At which share of Lu replaced by Ti does the density of states near the Fermi level of LuH2 (fluorite) come to 0.35 states/eV per atom, within 0.02 states/eV per atom? Calculations with PBE in SIESTA 5.4.2 answer this. All structures were first relaxed with PBEsol, and these relaxed structures were used here. The data set covers 25, 50, 75 and 100 % and no intermediate settings.

Starting at 100 % gives a value of 0.44 states/eV per atom. A first run at the edge of the range gave a value that was too high. Because settings remain on one side only, 75 % is tried next. It gives 0.41 states/eV per atom.

A linear estimate from the previous two runs gives about 25 %. Next comes 25 %, the nearest available setting, with 0.22 states/eV per atom. Following a straight line through the last two points, the target should be reached near 59 %. At 50 %, the closest available setting, the result is 0.30 states/eV per atom. Although the target of 0.35 states/eV per atom lies between the results for 50 % and 75 %, no available setting reaches it within the tolerance. These two settings are neighbours. The closest result belongs to 50 %, at 0.30 states/eV per atom, and interpolating linearly gives about 61 % for the target.